Question: at which biaxial strain in the (0001) plane does the band gap of GaCuO2 (P6_3/mmc) reach 0.870 eV, within 0.010 eV? Calculations with AM05 in Quantum ESPRESSO answer it. These calculations use structures relaxed earlier with PBEsol. Runs are possible only at 0, +1, +2 and +3 %.

The first run, at 0 %, gives 0.942 eV. The opening run takes an extreme setting. Its value comes out too high, so only the settings on one side stay in play. Next is +1 %, which gives 0.899 eV. The last two runs, joined by a straight line, point to about +1.7 %. The next run, at +2 %, the nearest available setting, gives 0.847 eV. No setting reaches 0.870 eV within the tolerance. +1 % and +2 % are neighbours, and their results bracket the target, but neither lies within the tolerance. The closest is +2 %, with 0.847 eV. A straight line between the two results reaches 0.870 eV at about +1.6 %.